Runs with PET-OMat-S+D3(BJ) in UPET are made on 14 crystals of space group P3m1, one candidate at a time, to find one with a minimum optical phonon frequency of 39 cm⁻¹ to within 3 cm⁻¹. Known values of mean atomic mass for all candidates:

| candidate | mean atomic mass (u) |
|---|---|
| HgPbI4 | 152.6 |
| AlAsN2 | 32.5 |
| ZnCdSe2 | 83.9 |
| Al3Ga5Te8 | 90.6 |
| WMoTeS3 | 83.9 |
| CaMg2BiP | 65.7 |
| Be2PI | 44.0 |
| Zn2SeS | 60.4 |
| ZrHfSnSe6 | 95.8 |
| Zn3HgSe4 | 89.1 |
| Zn3HgS4 | 65.6 |
| Ca2BiI | 104.0 |
| Zn3HgTe4 | 113.4 |
| HfSeS | 96.5 |

For crystals of space group P3m1, earlier data show a lower minimum optical phonon frequency mostly accompanying a higher mean atomic mass. That trend informs which candidate comes next. A first run on AlAsN2 returns a minimum optical phonon frequency of 100 cm⁻¹. Above target, hence a candidate with a higher mean atomic mass: Zn3HgSe4, with 89.1 u, giving 25 cm⁻¹. Too low. Moving to a lower mean atomic mass, we try ZnCdSe2 (83.9 u), which gives 39 cm⁻¹. This is the crystal we were looking for, so the search stops here.